Using r2SCAN in the unnamed code, the volume per atom of Si5Ge6Sn (P3m1) is calculated at several values of the biaxial strain in the (0001) plane until it comes to 23.1 Å³, within 0.1 Å³. The calculations are limited to -3, -1.5, 0, +1.5 and +3 %, and no other settings are possible.

A first calculation at 0 % gives 22.5 Å³.

So far the result is too low. From physics we know that stretching a crystal usually gives it more volume. Following that, the next run is at +1.5 %, which gives 23.1 Å³. That is close enough to the target 23.1 Å³, and the search ends after two runs.